# Pressure as a control parameter for the lattice parameter a of Fe2GeP (P-6m2)

The question addressed here is at which pressure the lattice parameter a of Fe2GeP (P-6m2) reaches 3.263 Å, within 0.003 Å. It is answered by PBEsol calculations in VASP 6.6.1. Calculations can be carried out only at 0, 2.5, 5, 7.5 and 10 GPa.

At 10 GPa, the first calculation yields 3.204 Å. The current value is too low. It is known that pressure usually shortens the lattice parameters. The search therefore moves to 5 GPa, which yields 3.232 Å.

Linear estimation from the last two results places the target near -0.5 GPa. The closest setting available is 0 GPa, where the value is 3.265 Å. This value meets the target of 3.263 Å within the tolerance, and no further run is needed.

All runs discussed in this section are summarised in the table below, in the order of execution.

```
pressure (GPa)	a (Å)
10	3.204
5	3.232
0	3.265
```